For a set of 10 crystals of four elements, a candidate with an effective electron mass of 0.134 mₑ, within 0.030 mₑ, was sought. The calculations were performed with VASP and LDA, one candidate at a time. The crystal structures had been relaxed beforehand with r2SCAN. Earlier calculations provide the minimum direct gap for every candidate. These values are given below.

```json
[
  {"candidate": "ScGe3H3O6 (R3m)", "minimum direct gap (eV)": 2.2},
  {"candidate": "ZrHfSi2O8 (Imm2)", "minimum direct gap (eV)": 2.9},
  {"candidate": "HfZn2SiO6 (R3)", "minimum direct gap (eV)": 3.4},
  {"candidate": "Sr2HfSiO6 (Fm-3m)", "minimum direct gap (eV)": 4.2},
  {"candidate": "La2Y2Al2O9 (P3m1)", "minimum direct gap (eV)": 2.1},
  {"candidate": "CaGaAsO (P6_3mc)", "minimum direct gap (eV)": 1.5},
  {"candidate": "K2BiSbO4 (C2)", "minimum direct gap (eV)": 1.7},
  {"candidate": "Cu2B2SeS3 (C2)", "minimum direct gap (eV)": 1.5},
  {"candidate": "ZnCd2Te2Se (Imm2)", "minimum direct gap (eV)": 0.3},
  {"candidate": "ZnGa2SnN4 (I-42m)", "minimum direct gap (eV)": 0.7}
]
```

For crystals of four elements, earlier results indicate that the effective electron mass is mostly larger when the minimum direct gap is larger. This relation was applied in selecting the candidates.

For ScGe3H3O6, the first candidate, the effective electron mass was calculated as 0.839 mₑ.

A crystal with a smaller minimum direct gap was required, since the result was too high. For ZnCd2Te2Se, with 0.3 eV, the calculation yielded 0.043 mₑ.

Fitting a straight line to the last two results pointed to a minimum direct gap of about 0.5 eV. Next was ZnGa2SnN4, with 0.7 eV, the nearest available. Result: 0.095 mₑ.

The value being below the target, the next candidate was CaGaAsO, which has a larger minimum direct gap (1.5 eV). It gave 0.123 mₑ.

This crystal is therefore the one that was sought, and the search was ended.